Calculations with MACE-MPA-0 in MACE 0.3.16 are used to find the pressure at which GeO2 (rutile) attains a lattice parameter a of 4.383 Å, to within 0.006 Å. Calculations are available only at the settings 0, 4, 8, 12 and 16 GPa.

At 0 GPa, the initial run gives 4.480 Å. Physical reasoning fixes the next step. The present value is too high, and pressure usually shortens the lattice parameters, so the search continues with 8 GPa, giving 4.414 Å. A straight line through the last two runs reaches the target at about 11.8 GPa. The nearest available setting is 12 GPa, which gives 4.387 Å. The result therefore matches the target of 4.383 Å within the tolerance, and no further runs are needed.